Using PBE in VASP 6.6.1, the share of Hf replaced by Ti is varied until the volume per atom of Hf (hcp) lies within 0.30 Å³ of 22.24 Å³. Only the settings 0, 25, 50, 75 and 100 % were available for the runs.

The search begins at 50 %, with a result of 19.96 Å³.

The result lies below the target. To find out which way to move, the next run is made at 75 %, which gives 18.67 Å³.

Linear estimation from the last two runs gives about 6 %. At 0 %, the closest setting available, the result is 22.44 Å³.

That result lies close enough to 22.24 Å³, so no further run is needed.